Calculations with PBE, performed in CP2K 2026.2, are used to determine the share of Ge replaced by As at which Ge (Pm-3m) attains a bulk modulus of 71.58 GPa, to within 0.60 GPa. The set of settings at which calculations were possible is limited to 0, 50, 75 and 100 %.

The first calculation, at 0 %, gives 64.99 GPa. A value that is too low at an extreme setting leaves only one direction open. Accordingly, 75 % was examined next, and it gave 74.01 GPa. The last two results, joined by a straight line, indicate a setting of about 55 %. The next run uses the closest available value, 50 %, and gives 71.61 GPa. The result is therefore within the tolerance, and the search concludes.